At which share of Sn replaced by Ca does the transverse speed of sound of SnTe (rock salt) reach 1.78 km/s, to within 0.04 km/s? We answer this with PET-MAD-S 1.6 calculations in UPET 0.3.1. Runs are possible only at the following settings: 0, 25, 50, 75 and 100 %.

We start at 75 % and obtain 2.34 km/s. This is too high, and one run does not tell us which way to go. A second run at 25 % gives 1.95 km/s. A straight line through the last two runs reaches the target at about 3 %. The nearest available setting is 0 %, which gives 1.79 km/s. The result lies within the tolerance, and the search is done after three runs.